Which of 12 crystals of space group Amm2 has a minimum optical phonon frequency of 93.63 cm⁻¹, to within 3.00 cm⁻¹? To answer this, the minimum optical phonon frequency is calculated for individual candidates in turn, using PET-OMAD-S in UPET 0.3.1. The candidates and their bulk modulus, as obtained in earlier calculations, are listed in the table below.

```
candidate    bulk modulus (GPa)
TaNbB2                   247.25
La2Hg3Pt3                 84.16
RbBC7                     97.51
NbWSi2Ge2                174.99
Cu8SbAs3                 113.29
NbW2CN2                  342.15
AgAu2Pt3                 213.01
Cu5AuSn2                 111.61
Ti2Pd3MoGe3              171.68
NaAgCl2                   32.60
Al4As3P                   70.91
Ca2SnSb                   40.03
```

Within crystals of space group Amm2, earlier results show a higher minimum optical phonon frequency for most of those with a higher bulk modulus. This serves as a guide in choosing among the candidates.

The initial candidate is NbW2CN2, which gives 124.86 cm⁻¹. Since the result exceeds the target, the next candidate should have a lower bulk modulus. This is TaNbB2 (247.25 GPa), which gives 184.34 cm⁻¹. Against the expected tendency, TaNbB2 gives a result further from the target. The bulk modulus evidently does not determine the outcome on its own, and the search proceeds. To lower the result, the next crystal has a lower bulk modulus: Al4As3P, at 70.91 GPa. Its calculation gives 66.70 cm⁻¹. A linear estimate from the last two results places the target near a bulk modulus of 111.28 GPa. The closest remaining candidate is Cu5AuSn2, at 111.61 GPa. Its result is 61.19 cm⁻¹. The result for Cu5AuSn2 moved away from the target, contrary to the rule of thumb. This indicates that the bulk modulus is not the sole factor. The search continues. With the result too low, a candidate with a higher bulk modulus is selected, namely NbWSi2Ge2 at 174.99 GPa. It yields 95.54 cm⁻¹. This is the crystal that was sought, and the search ends.